A target volume per atom among crystals that contain tin

Among 13 crystals that contain tin, the search looks for one with a volume per atom of 18.61 Å³, within 0.70 Å³. Each candidate is calculated separately with PET-OMat-S in UPET. For all candidates, the mean atomic mass is known beforehand:

\begin{tabular}{lr}
\hline
candidate & mean atomic mass (u) \\
\hline
Cd3SnSe4 (Cmmm) & 96 \\
GeSnSb2 (I-42d) & 109 \\
CsRbSnBr6 (F-43m) & 91 \\
Zn5AlAgSn (R3m) & 73 \\
NaLaSn2O6 (Fm-3m) & 50 \\
Ge2SnTe2Se (P-3m1) & 100 \\
Ni2Pd2Si3Sn (Pm) & 67 \\
CaY2SnS6 (P-6m2) & 53 \\
Cs3RbAu7Sn2 (R3m) & 162 \\
Ni2Cu3Au4Sn3 (P3m1) & 121 \\
Al7Sn (P4/mmm) & 38 \\
SnPbSeS (Pmm2) & 109 \\
YbWSnO6 (P4mm) & 64 \\
\hline
\end{tabular}

Earlier results for crystals that contain tin show that those with a higher mean atomic mass mostly have a larger volume per atom. The search uses this to choose the next candidate.

1. Calculation of Cs3RbAu7Sn2 comes first and gives 32.74 Å³.
2. The result lies above the target. Next is Ge2SnTe2Se, whose mean atomic mass of 100 u is lower, and the calculation gives 27.35 Å³.
3. To lower the result, the search moves to a lower mean atomic mass, choosing YbWSnO6 (64 u). Its result is 14.01 Å³.
4. The last two results define a straight line that meets the target at a mean atomic mass of about 76 u. The nearest remaining candidate, Zn5AlAgSn at 73 u, yields 18.24 Å³.

With this value inside the tolerance, the crystal is the one sought, and the workflow finishes after four runs.